**Share of Se replaced by S required for a target band gap in Al2TeSe (single layer)**

At which share of Se replaced by S does the band gap of Al2TeSe (single layer) come to 0.94 eV, within 0.03 eV? Calculations with PBEsol in VASP 6.6.1 answer this. Runs are possible at 0, 33.3, 66.7 and 100 % and at no other setting.

Starting at 0 %, the calculation gives 1.46 eV. The starting setting sat at the edge of what is available, and the value it produced is too high. That leaves only settings on one side. Running 33.3 % next gives 1.30 eV. The last step went the right way but not far enough, so the next run is at 66.7 %, further on. It gives 1.13 eV. That step was in the right direction but too short. We go further, to 100 %, which gives 0.94 eV. With this result inside the tolerance, the search for 0.94 eV is complete after four runs.

The runs discussed so far are summarized below, in the sequence in which they were performed.

\begin{tabular}{lr}
\hline
share replaced (\%) & band gap (eV) \\
\hline
0 & 1.46 \\
33.3 & 1.30 \\
66.7 & 1.13 \\
100 & 0.94 \\
\hline
\end{tabular}